We want to find, among 9 films with (001) faces, one with an electron affinity of 4.264 eV, give or take 0.100 eV. Candidates are calculated one after another with PBE in GPAW 26.7.0. Earlier calculations provide the mean nearest-neighbour distance for every candidate, shown here.

| candidate | crystal structure | film | mean nearest-neighbour distance (Å) |
|---|---|---|---|
| Rb2KI3(001) | – | 11 Å, Rb at the surface | 3.5937 |
| Sr2ZrHfO6(001) | P2_1/c | 8.8 Å | 2.1216 |
| GeTe(001) | Pnma | 6.4 Å | 2.6935 |
| Sr3Ca2O5(001) | – | 13 Å, Ca at the surface | 2.4353 |
| CsCl(001) | rock salt | 14.2 Å | 3.4974 |
| Na2SO4(001) | Fddd | 9.4 Å | 1.7453 |
| SiGeO4(001) | P2/c | 9.3 Å | 1.7361 |
| BaAg2SnS4(001) | I222 | 8.3 Å | 2.5355 |
| BaSrS2(001) | – | 12 Å, Ba at the surface | 3.0305 |

For films with (001) faces, previous results suggest that the electron affinity is usually smaller when the mean nearest-neighbour distance is larger. This steers the search.

We start with BaAg2SnS4(001), which gives 4.037 eV. The result is too low. Choosing a smaller mean nearest-neighbour distance, we take Sr2ZrHfO6(001), whose mean nearest-neighbour distance is 2.1216 Å, and get 2.176 eV. For Sr2ZrHfO6(001), the result moves away from the target, which the rule of thumb did not lead us to expect. Other factors besides the mean nearest-neighbour distance must play a part, so the search goes on. Since the value is too low, a crystal with a smaller mean nearest-neighbour distance comes next. That is SiGeO4(001), at 1.7361 Å, and it yields 4.310 eV. This is the crystal we were looking for, so the search ends here.